Which pressure gives Si2SnO6 (C2) the required volume per atom

LDA calculations in VASP locate the pressure that gives Si2SnO6 (C2) a volume per atom of 11.566 Å³, within 0.300 Å³. The available runs cover 0, 4, 8 and 16 GPa and no settings in between.

The search begins at 0 GPa, which gives 13.430 Å³. The current result is too high, and pressure lowers the volume per atom. The search therefore tries 4 GPa next and obtains 12.064 Å³. Progress is in the right direction but insufficient, so we push on to 8 GPa. This gives 10.796 Å³. No setting meets the tolerance. The target of 11.566 Å³ lies between the results for the neighbouring settings 4 GPa and 8 GPa, but neither result comes close enough. The nearer one is 4 GPa, with 12.064 Å³, and a straight line between the two results reaches the target at about 5.6 GPa.